**Which of the films that contain zinc has the ionisation energy we need**

Goal: find, among 13 films that contain zinc, a crystal whose ionisation energy is 5.609 eV give or take 0.090 eV. Method: r2SCAN, code: unnamed code, one crystal per run. The table below lists the band gap of each candidate, taken from earlier calculations.

| candidate | crystal structure | film | band gap (eV) |
|---|---|---|---|
| MgZnHgTe3(11-20) | P3m1 | 4.5 Å | 2.4 |
| Zn3Hg2SeS4(11-20) | R3m | 7.9 Å | 1.7 |
| Zn2GaNO2(100) | Cmc2_1 | 9.6 Å | 1.9 |
| ZnCd4Te4Se(100) | I-4m2 | 9.0 Å | 1.8 |
| MgZn4SeS4(11-20) | R3m | 7.7 Å | 3.0 |
| MgZn4O5(110) | I4/mmm | 4.3 Å | 1.6 |
| CaZnO2(11-20) | R-3m | 8.0 Å | 1.8 |
| ZnHgS2(10-10) | P6_3mc | 6.8 Å | 1.3 |
| Mg4Zn3O7(001) | C2/m | 13.4 Å | 2.2 |
| ZnGeO3(10-11) | R-3 | 8.2 Å | 2.4 |
| ZnCdSe2(11-20) | R3m | 6.2 Å | 2.1 |
| K2ZnCdBi2(11-20) | P-6m2 | 9.6 Å | 0.9 |
| ScZnAlO4(11-20) | R3m | 4.8 Å | 3.4 |

Earlier results tell us that for films that contain zinc, the ionisation energy is mostly higher when the band gap is larger. That guides the choice here.

First up is CaZnO2(11-20), with a result of 4.096 eV. Since we fell short, we look for a larger band gap. ScZnAlO4(11-20), at 3.4 eV, gives 5.927 eV. Fitting a straight line to the last two results gives an estimated band gap of 3.1 eV. MgZn4SeS4(11-20), at 3.0 eV, is the best match left. It yields 6.232 eV. The value for MgZn4SeS4(11-20) moved the wrong way, which shows that the band gap is not the whole story. We keep going. To bring the value down we choose a smaller band gap: MgZnHgTe3(11-20) has 2.4 eV and gives 5.655 eV. That meets the target of 5.609 eV within the tolerance, and the search stops here.